The aim is to find the biaxial strain in the (001) plane at which Cd4Te3Se (P-43m) has a density of 5.887 g/cm³, to within 0.006 g/cm³. The runs use PBEsol in GPAW. The settings available for the runs are -1.6, -0.8, 0, +0.8 and +1.6 %, and no others.

The search opens with a run at 0 %, which gives 5.852 g/cm³. Because stretching a crystal usually lowers its density and the current value is too low, the next setting to try is −0.8 %. This yields 5.883 g/cm³. That result is close enough to the target of 5.887 g/cm³, and we stop after two runs.